Which of 12 crystals of four elements has a density of 5.68 g/cm³, within 0.20 g/cm³? The density is calculated with PBEsol in VASP, one candidate at a time.

Already known for all candidates is the mean atomic mass:

```
candidate            mean atomic mass (u)
ZrTiPt2Si2 (Pmn2_1)                  97.6
InTlAg2I4 (I422)                    130.3
SiGe2SnO8 (Pm)                       35.0
TiTa4VC4 (C2/m)                      87.1
SrTiNi2Sb2 (R3m)                     82.7
CrRuWN3 (P3m1)                       63.2
Ti2GaSeS2 (C2)                       51.4
NaAsTeSe (P3m1)                      76.1
Hg6TeSe3S2 (Pm)                     136.0
Ba2CdHgO4 (P4/mmm)                   81.5
CsLiNb2Se6 (R32)                     79.9
HgPb5Te5S (Cm)                      158.9
```

Among crystals of four elements, those with a higher mean atomic mass have mostly had a higher density in earlier results, and the choice of candidates follows this.

For NaAsTeSe, the first candidate, the density is 3.83 g/cm³. Too low, hence a higher mean atomic mass. ZrTiPt2Si2, at 97.6 u, gives 10.56 g/cm³. A straight line through the last two points calls for a mean atomic mass of about 82.0 u. Ba2CdHgO4, whose mean atomic mass is 81.5 u, comes nearest and gives 6.61 g/cm³. By a straight line through the last two results, the target lies at a mean atomic mass of about 77.7 u. CsLiNb2Se6 (79.9 u) is nearest and yields 5.46 g/cm³. Mean atomic mass of the wanted crystal, as inferred from the results and the search rule: between 79.9 u and 81.5 u. No untried candidate lies in this range, so the search stops here. The closest value, 5.46 g/cm³, belongs to CsLiNb2Se6.